At what strain along [100] under uniaxial stress does the transverse strain of YTaSi2O8 (I-4m2) come to 0.179 %, within 0.030 %? Calculations with PBE in CP2K 2026.2 answer this. The available settings are limited to -2, -1, +1 and +2 %.

We start at −2 % and get 0.345 %. Our current value is too high, and a crystal that is stretched in one direction usually shrinks across it. The search therefore moves to −1 %, which gives 0.170 %. The result is close enough to the target, so we are done after two runs. Between the runs, the value would pass exactly 0.179 % at about −1.05 %, judging by interpolation.